## Matching a required mean nearest-neighbour distance within crystals that contain chlorine

Candidates: 9 crystals that contain chlorine. The mean nearest-neighbour distance of each is calculated in turn with GFN1-xTB in tblite 0.8.0 until one reaches 2.6184 Å within 0.0090 Å.

The candidates and their known mean atomic mass values are as follows.

\begin{tabular}{lrr}
\hline
candidate & structure & mean atomic mass (u) \\
\hline
Cu6Br5Cl & P31m & 68 \\
AgCl & zinc blende & 72 \\
Ag4BrCl3 & P-43m & 77 \\
CuAg3Cl4 & P-43m & 66 \\
LiAg3Cl4 & P-43m & 59 \\
Ag4BrCl3 & P4/mmm & 77 \\
Ag3AuCl4 & P-43m & 83 \\
Cu2BrCl & Cm & 61 \\
CuAgCl2 & P3m1 & 61 \\
\hline
\end{tabular}

Among crystals that contain chlorine, mean atomic mass and mean nearest-neighbour distance mostly rise together in earlier results: a higher mean atomic mass goes with a larger mean nearest-neighbour distance. The search uses this. Cu6Br5Cl is calculated first. Its mean nearest-neighbour distance is 2.4546 Å. The result is below the target, so the next candidate has a higher mean atomic mass: Ag4BrCl3 (P-43m), at 77 u. It gives 2.6375 Å. Since the value exceeds the target, AgCl is chosen next for its lower mean atomic mass of 72 u. Result: 2.6198 Å. This crystal satisfies the requirement, so no further candidates are checked. Total: three runs.